Tuning the in-plane Young's modulus of Ga2SeS (single layer) by share of Se replaced by Te

We look for the share of Se replaced by Te at which the in-plane Young's modulus of Ga2SeS (single layer) reaches 67.21 N/m, within 0.50 N/m, using PBE in GPAW. The available settings are 0, 33.3, 66.7 and 100 %, and runs are limited to these.

We start at 66.7 % and obtain 63.98 N/m. This lies below the target. A second run at 33.3 % sets the direction and gives 67.20 N/m. The search ends at 33.3 % with 67.20 N/m, after two runs.